Which of 13 crystals of space group C2/m has a band gap of 3.35 eV, within 0.10 eV? The band gap is calculated with PBEsol in SIESTA, one candidate at a time. The geometries come from an earlier relaxation with r2SCAN.

For all candidates, the mean atomic mass is known in advance. The values are as follows.

```
candidate  mean atomic mass (u)
Al2O3                      20.4
YAl4N5                     26.7
YIn4N5                     61.8
Ni3Se4                     70.3
Hf6CN5                     96.1
Ca4AgAuO6                  46.8
Y4SiO8                     39.4
YGa4N5                     43.8
TaNbC2                     74.5
YSc4InN6                   39.0
TaAsP                      95.6
Sc5InN6                    35.3
Au3BiTe4                  163.8
```

The choice is guided by earlier results for crystals of space group C2/m. In these, a higher mean atomic mass mostly accompanies a smaller band gap.

The calculation for TaAsP, the first candidate, yields 0.00 eV. The value lies below the target. Next comes Al2O3, which has a lower mean atomic mass, namely 20.4 u, and gives 4.61 eV. A straight line through the last two results puts the target at a mean atomic mass of about 41.0 u. Of the remaining candidates, Y4SiO8 is nearest, with 39.4 u. It gives 3.35 eV. This crystal fulfils the condition. The search ends after three runs.